The target is a volume per atom of 23.900 Å³, with a tolerance of 0.400 Å³. We compute candidates from 10 crystals that contain selenium one after the other, using PBE in the unnamed code.

We start from the mean atomic mass, which is known for all candidates:

```
candidate            mean atomic mass (u)
Sc2GeTe3Se (Imm2)                    89.2
ZrTi3Se8 (Cmmm)                      72.2
Cd6TeSe4S (P3m1)                     95.8
Hg4Te3Se (P-43m)                    158.0
SeS (P4/mmm)                         55.5
ZnSn4Te4Se (I4mm)                   113.0
Al2CuAgSe4 (Pc)                      67.7
Cd4Te3Se (P-43m)                    113.9
Zn5Hg2Te6Se (Imm2)                  112.3
Ge3Sb2Te3Se3 (C2/m)                  98.3
```

Earlier results indicate that, among crystals that contain selenium, the volume per atom is mostly larger when the mean atomic mass is higher. We let this guide the search. The first candidate is SeS, and its volume per atom comes out as 20.006 Å³. To raise the result, we pick ZrTi3Se8, whose mean atomic mass is higher at 72.2 u. The calculation gives 23.989 Å³. With its value inside the tolerance around the target of 23.900 Å³, this crystal completes the search after two runs.